We screen 11 crystals of space group I-42m for an effective hole mass of 0.256 mₑ, within 0.040 mₑ, calculating one candidate after another with PBEsol in the unnamed plane-wave code. Earlier calculations give the band gap of each candidate, listed below.

| candidate | band gap (eV) |
|---|---|
| TaNb3Ga4O16 | 1.827 |
| Zn2AlAgS4 | 1.816 |
| ZnGa2SiAs4 | 0.771 |
| BeAl2SiP4 | 1.167 |
| Mg2AlAgTe4 | 1.663 |
| SrLi2SnS4 | 2.395 |
| Zn2AlAgTe4 | 1.071 |
| Zn2AlAuTe4 | 0.740 |
| Zn2AlCuTe4 | 1.142 |
| Mg2ZnHgS4 | 1.694 |
| KScHf2O6 | 3.231 |

For crystals of space group I-42m, earlier results show band gaps and effective hole masses rising together in most cases, and the choice of candidates follows this.

First, Mg2ZnHgS4 is calculated: 0.436 mₑ. Since the value exceeds the target, BeAl2SiP4 follows, with a smaller band gap (1.167 eV) and a result of 0.333 mₑ. By a straight line through the two latest results, the target lies near a band gap of 0.773 eV. ZnGa2SiAs4, at 0.771 eV, is nearest and gives 0.131 mₑ. A straight line through the last two results puts the target at a band gap of about 1.016 eV. Of those left, Zn2AlAgTe4 comes nearest (1.071 eV) and gives 0.217 mₑ. This crystal satisfies the target within tolerance and is the one sought.